For ZnSe (wurtzite), the biaxial strain in the (0001) plane is sought at which the volume per atom equals 23.83 Å³ to within 0.05 Å³. The calculations employ PBE and were run in GPAW. The runs are restricted to 0, +1, +2 and +3 %, and no other settings are available.

The initial run was made at 0 % and produced 23.50 Å³. Because stretching a crystal usually gives it more volume, a value that is too low indicates which side of the range to pursue. The run at +2 % was chosen on that basis and yields 24.18 Å³. A straight line through the last two runs reaches the target at about +1.0 %. The nearest available setting is +1 %, which gave 23.84 Å³. The tolerance is met, and the search is accordingly closed.